**The volume per atom across crystals of space group P3m1 and the search for a desired value**

The question is which of 13 crystals of space group P3m1 has a volume per atom of 10.8 Å³, to within 0.6 Å³. The volume per atom is calculated for one candidate at a time with SevenNet at the SevenNet-0 level. Each candidate's mean atomic mass is known from the outset and appears in the table that follows.

| candidate | mean atomic mass (u) |
|---|---|
| VSiC2 | 26 |
| Fe8ReW3 | 99 |
| NiPdSi | 64 |
| La2LuScO6 | 59 |
| ZnCdHgS3 | 79 |
| AlGa3Sb4 | 90 |
| TiTaNbC3 | 60 |
| GeSn6C5 | 70 |
| Ga3SbN2 | 60 |
| GeSnPb4C2 | 131 |
| Ti2Cu3Ag | 66 |
| ZnIn6SnN8 | 62 |
| B6Sb5As | 62 |

The choice is guided by earlier results for crystals of space group P3m1, in which the volume per atom is mostly larger where the mean atomic mass is higher.

The calculation for GeSnPb4C2, the first candidate, yields 26.0 Å³.

Being too high, the result points towards a lower mean atomic mass. The choice falls on GeSn6C5 (70 u), which gives 18.1 Å³.

The next candidate, VSiC2, has a lower mean atomic mass, namely 26 u, since the last result was too high. Its value is 10.7 Å³.

This is the crystal that was sought, and the search ends after three runs.